Problem: determine the biaxial strain in the (010) plane that gives TiNb (Cmmm) a density of states near the Fermi level of 1.85 states/eV per atom ± 0.01 states/eV per atom. Method: PBEsol, as run in GPAW 26.7.0. The structures were not relaxed with the method used here but were obtained earlier with PBE. For this question, the available settings are 0, +1, +2 and +3 % only.

At 0 %, the starting point, the result is 1.72 states/eV per atom. An extreme setting was used first, and the value it produced is below the target. Because no setting lies further out, the search proceeds inward to +1 %, which gives 1.75 states/eV per atom. The change was in the right direction but too small. Going on to +2 % gives 1.80 states/eV per atom. The last two results, joined by a straight line, meet the target at about +3.0 %. At +3 %, the available setting closest to this, the result is 1.84 states/eV per atom. This meets the target of 1.85 states/eV per atom within the tolerance. The search is complete.